At which pressure does the lattice parameter b of Cs2Ni3P2I2 (Fmm2) reach 13.87 Å, within 0.06 Å? This is answered with PBEsol calculations in VASP 6.6.1. The accessible settings are limited to 0, 0.5, 1 and 2 GPa, and no intermediate values can be run.

The search starts at 1 GPa, which gives 14.27 Å. At this stage the value is too high. Given that pressure usually shortens the lattice parameters, 2 GPa is the setting to try next, and it gives 13.83 Å.

This is within the tolerance of the target, and the search ends. Between the runs, interpolation puts the point of exactly 13.87 Å at about 1.909 GPa.